Setting the strain along [0001] under uniaxial stress to reach a chosen density of states near the Fermi level in TiCrSiC (R3m)

The task is to set the strain along [0001] under uniaxial stress so that the density of states near the Fermi level of TiCrSiC (R3m) is 0.790 states/eV per atom, give or take 0.010 states/eV per atom. We use rSCAN calculations in VASP. The crystal structures were relaxed with r2SCAN before these calculations. Only the following settings are possible for the runs: -4.5, -3, -1.5 and 0 %.

At -1.5 %, the first run gives 0.864 states/eV per atom. That is too high. To find out which way to go, we make a second run at -3 %. The result is 0.792 states/eV per atom. This is within the tolerance of the target, so the search ends.